We want the band gap of Sb2S3 (single layer) to come to 0.97 eV, within 0.01 eV, by changing the biaxial strain in its plane. Calculations with SCAN in GPAW 26.7.0 show when it does. Only the settings -1, -0.5, 0, +0.5 and +1 % are available for runs.

A first run at −1 % gives 1.03 eV.

The first result, taken at an end of the range, was too high. That leaves settings on one side only, so we go on with 0 %, which yields 0.95 eV.

Between −1 % and 0 % the result crosses the target. At −0.5 %, inside that range, it is 1.00 eV.

The target of 0.97 eV lies between the results for −0.5 % and 0 %, yet both miss the tolerance. We therefore report 0 %, the closer one, with 0.95 eV. Drawing a line between the two results, we would reach the target near −0.20 %.

All runs described so far are collected in the following table in the order of calculation.

\begin{tabular}{lr}
\hline
strain (\%) & band gap (eV) \\
\hline
-1 & 1.03 \\
0 & 0.95 \\
-0.5 & 1.00 \\
\hline
\end{tabular}